At which pressure does the lattice parameter a of AsTe3H (R-3) reach 7.162 Å, within 0.002 Å? PBE+D3(BJ) calculations in VASP are used to find out. Runs are available only at 0, 0.5, 1 and 2 GPa.

A first calculation at 0 GPa yields 7.174 Å. The result so far is too high. Since pressure usually shortens the lattice parameters, the next run uses 1 GPa, which gives 7.152 Å. The last two results, joined by a straight line, point to about 0.55 GPa. We run the nearest available setting, 0.5 GPa, and obtain 7.163 Å. The result matches the target of 7.162 Å within the tolerance, so the search stops after three runs.